Aim: find the biaxial strain in its plane at which WSeS (single layer) has a minimum direct gap of 1.997 eV, within 0.030 eV. Calculations with GFN1-xTB in tblite. Available settings for the runs: -1.5, -0.75, 0, +0.75 and +1.5 %. No other values can be run.

Initial setting 0 %. Result: 2.101 eV. Too high. One run does not show which way to go, so a second run at −0.75 %: 2.231 eV.

The last two runs, joined by a straight line, put the target near +0.60 %. At +0.75 %, the nearest setting, the result is 1.980 eV. The target was 1.997 eV, and this result is within tolerance. Done.